You wanted to know what biaxial strain in the (11-20) plane brings the density of Zr2CS (P6_3/mmc) to 5.956 g/cm³, give or take 0.020 g/cm³. I ran r2SCAN calculations in VASP 6.6.1 to find out. The set-up only allows runs at -1.2, 0, +1.2 and +2.4 %, so I can't check any intermediate values.

To begin with I did a run at 0 % and got 6.059 g/cm³.
So far the value had come out too high. As stretching a crystal usually lowers its density, the sensible next step was +2.4 %, and that run gave 5.856 g/cm³.
Drawing a straight line through the last two results gives about +1.2 % for the target. The closest setting I could use was +1.2 %, and there the result was 5.957 g/cm³.
That falls within the tolerance, so no further runs were needed.